Which of 9 crystals of space group R-3m has a maximum zone-centre phonon frequency without LO shift of 426.48 cm⁻¹, within 20.00 cm⁻¹? The maximum zone-centre phonon frequency without LO shift is calculated with vdW-DF-C09 in SIESTA, one candidate at a time.

Already available for all candidates is the mean atomic mass:

| candidate | mean atomic mass (u) |
|---|---|
| GaHgSe2 | 107.1 |
| CoPtO2 | 71.5 |
| VAgP2 | 55.2 |
| LiAlO2 | 16.5 |
| NbAgP2 | 65.7 |
| MnCl2 | 41.9 |
| LiBiBr4 | 89.3 |
| LiLaBr4 | 77.6 |
| NaGaSe2 | 62.7 |

In earlier results for crystals of space group R-3m, mean atomic masses and maximum zone-centre phonon frequencies without LO shift mostly move in opposite directions, a higher mean atomic mass going with a lower maximum zone-centre phonon frequency without LO shift. This guides the choice.

LiLaBr4 comes first and yields 275.10 cm⁻¹. Too low, hence VAgP2, with mean atomic mass 55.2 u, which is lower. It gives 419.18 cm⁻¹. This is the crystal sought. The search took two runs.